# Young's modulus across crystals of 5 elements and choice of a crystal with the wanted value

Which of 10 crystals of 5 elements has a Young's modulus of 64.2 GPa, within 6.0 GPa? To answer this, the Young's modulus was calculated for one candidate at a time with MACE-MPA-0+D3(BJ) in MACE.

From earlier calculations, the volume per atom is already known for every candidate. These values are collected below.

<table>
<tr><th>candidate</th><th>structure</th><th>volume per atom (Å³)</th></tr>
<tr><td>Zn2AlGaIn2O8</td><td>C2/m</td><td>11.5</td></tr>
<tr><td>Zn4SiGeSn2O12</td><td>R3</td><td>10.3</td></tr>
<tr><td>AlGaIn2Se2S2</td><td>Pm</td><td>25.8</td></tr>
<tr><td>Bi4Sb4TeSe5S6</td><td>Pm</td><td>26.5</td></tr>
<tr><td>TiSi2GeN4O2</td><td>P1</td><td>13.1</td></tr>
<tr><td>Y2BiSb3Br2O8</td><td>I4mm</td><td>16.2</td></tr>
<tr><td>Mg3ZnSiGeO8</td><td>P3m1</td><td>10.9</td></tr>
<tr><td>Mg3ZnSi2Ge2O12</td><td>P1</td><td>10.7</td></tr>
<tr><td>ZrTiSi2N4O2</td><td>P1</td><td>14.3</td></tr>
<tr><td>Hf4As2BrClO4</td><td>P1</td><td>15.9</td></tr>
</table>

Among crystals of 5 elements, a larger volume per atom has mostly gone with a lower Young's modulus in earlier results, and the choice of candidates follows this trend.

The search opens with Zn2AlGaIn2O8, whose Young's modulus comes out at 184.8 GPa. As the value is above the target, AlGaIn2Se2S2 is chosen next for its larger volume per atom of 25.8 Å³, and it gives 47.1 GPa. Since the value falls short, a candidate with a smaller volume per atom comes next. That is Y2BiSb3Br2O8 (16.2 Å³), which gives 121.1 GPa. At the end of the search, no candidate matched. The results so far, combined with the rule that guided the selection, narrow the expected volume per atom to values between 16.2 Å³ and 25.8 Å³. No candidate left untried falls within these bounds. The closest result, 47.1 GPa, was obtained for AlGaIn2Se2S2 over three runs in total.